Calculations with PBEsol in GPAW 26.7.0 are used to find out which pressure brings the density of Ti5Te4 (I4/m) to 6.85 g/cm³, to within 0.01 g/cm³. Only a fixed set of settings is available for the runs, namely 0, 0.5, 1 and 1.5 GPa.

The search starts at 1 GPa, where the result is 6.81 g/cm³. Because pressure raises the density, and the value at this point is too low, it makes sense to move to 1.5 GPa. This run gave 6.85 g/cm³. Since this lies within the tolerance, no further runs are needed.